Using PBE in SIESTA, I looked for the shear strain between [001] and [110] that brings the minimum direct gap of Ba2ZrTiO6 (P4/mmm) to 2.21 eV, to within 0.01 eV. I should say that runs are possible at 0, +1.5, +3 and +4.5 % and at nothing in between.

The first run, at 0 %, gave 2.26 eV. Next comes +3 %, with a result of 2.21 eV. The reason for this choice is that the first run, at an end of the available settings, gave a value that was too high, which leaves only one side open. This result is close enough to 2.21 eV, so no further runs are needed. The search took two runs in total.